Locating a desired Young's modulus among crystals that contain phosphorus

Among 11 crystals that contain phosphorus, one with a Young's modulus of 97.74 GPa, within 3.00 GPa, was searched for by calculating candidates one by one with PET-OMAD-S in UPET.

Earlier calculations provide the formation energy for every candidate, as given below.

```
candidate          formation energy (eV/atom)
TaW3Mo2B2P2 (Pm)                        -0.36
Ca2YPC (P4/mmm)                         -0.46
In8Sb4AsP3 (P3m1)                       -0.09
AlGa10SbP12 (P1)                        -0.32
Sc4AsP3 (Pm-3m)                         -1.51
Nb2Cd3SbP3 (R3m)                        -0.02
BaMg2P2 (P-3m1)                         -0.94
Ga2InP3 (P3m1)                          -0.31
Cu2GeSnP4 (I-4)                         -0.03
GaBiSbP (Pmm2)                           0.08
AlGa7As6P2 (Cm)                         -0.34
```

Earlier results for crystals that contain phosphorus show that those with a higher formation energy mostly have a lower Young's modulus, and this trend guided the choice of candidates. We began with GaBiSbP, whose Young's modulus comes out as 37.76 GPa. The result falls short of the target. Moving to a lower formation energy, we calculated TaW3Mo2B2P2 (-0.36 eV/atom) and obtained 257.31 GPa. From the last two results, a straight line meets the target at a formation energy of roughly -0.04 eV/atom. Among those left, Cu2GeSnP4 is nearest with -0.03 eV/atom, and its result is 56.20 GPa. Following the linear estimate of about -0.10 eV/atom for the formation energy, the next candidate was In8Sb4AsP3 (-0.09 eV/atom), which yields 55.70 GPa. Contrary to expectation, In8Sb4AsP3 brought the result further away. Other factors besides the formation energy play a role, and the search goes on. Next, AlGa7As6P2 was chosen for its lower formation energy of -0.34 eV/atom, since the previous value was too low. It yields 96.21 GPa. Accordingly, this is the crystal being sought, found after five runs.